Search for a target bulk modulus among crystals that contain antimony

Calculations with PET-OMAD-S in UPET are used to identify, among 16 crystals that contain antimony, a crystal with a bulk modulus of 43 GPa, within 2 GPa. Candidates are taken one at a time.

The volume per atom of each candidate, known from earlier calculations, is listed in the following table.

| candidate | structure | volume per atom (Å³) |
|---|---|---|
| Al2SbAs | P-4m2 | 25.904 |
| Ca4Li4SbAs2P | Fmm2 | 21.425 |
| Mg4Cu4SnSb3 | P-43m | 19.393 |
| Ga6Sb3AsP2 | Pmm2 | 24.493 |
| AlGa2SbAs2 | I-4m2 | 24.630 |
| Al2In2Sb3As | Fmm2 | 29.992 |
| In8SbAs6P | Pmm2 | 28.613 |
| K4Mg4SbP3 | I4mm | 26.297 |
| Mg4Cu4Sn3Sb | P-43m | 19.372 |
| In7SbAs6 | I-4m2 | 29.121 |
| Al3SbAs2 | P3m1 | 24.873 |
| AlGa2InSbAs3 | Pmm2 | 25.360 |
| GaInSb2 | R3m | 31.582 |
| WSb2O6 | Aea2 | 13.500 |
| KNa3Mg4Sb4 | I4mm | 28.086 |
| Al2SbP | P-4m2 | 24.428 |

Previous results for crystals that contain antimony show volume per atom and bulk modulus varying in opposite directions in most cases, those with a larger volume per atom having a lower bulk modulus. This was used to direct the search. The first calculation, for WSb2O6, yields a bulk modulus of 75 GPa. This result is too high, so a crystal with a larger volume per atom is taken next: Al2SbP, with 24.428 Å³. It gives 65 GPa. To lower the result, a candidate with a larger volume per atom is selected: GaInSb2 (31.582 Å³), giving 44 GPa. As the result lies within the tolerance, the search ended with this crystal.